Our question is at what biaxial strain in the (10-10) plane the volume per atom of HgSe (P3_121) reaches 25.963 Å³, allowing a tolerance of 0.080 Å³. To answer it, we run calculations with PBEsol in Quantum ESPRESSO 7.5. Only 0, +1.5, +3 and +4.5 % are available as settings for the runs, and any answer must be chosen from among them.

The first run is made at +1.5 % and gives a value of 25.806 Å³. Because the current value is too low, we need to push it the other way. Here a basic physical fact helps: stretching a crystal usually gives it more volume. Following it, we choose +4.5 % and obtain 26.662 Å³.

With the target enclosed by the results at +1.5 % and +4.5 %, we calculate at +3 % in between and obtain 26.202 Å³. The target 25.963 Å³ lies between the results for +1.5 % and +3 %, which are neighbouring settings, yet neither result falls within the tolerance. The closer of the two is +1.5 %, with 25.806 Å³. A straight line between the two results would reach the target at about +2.1 %.